Calculations with PET-MAD-S 1.6 in UPET determine the pressure at which the change in volume per atom of CuRuWMo (Pmm2) comes to -2.003 %, within 0.100 %. Runs are available only at 2.5, 5, 7.5 and 10 GPa.

The first run, at 2.5 GPa, gives -0.993 %. With the extreme setting, the first result was too high. The search therefore continued on the one remaining side with 5 GPa, which gave -1.940 %. This lies within the tolerance of the target, so the search ends.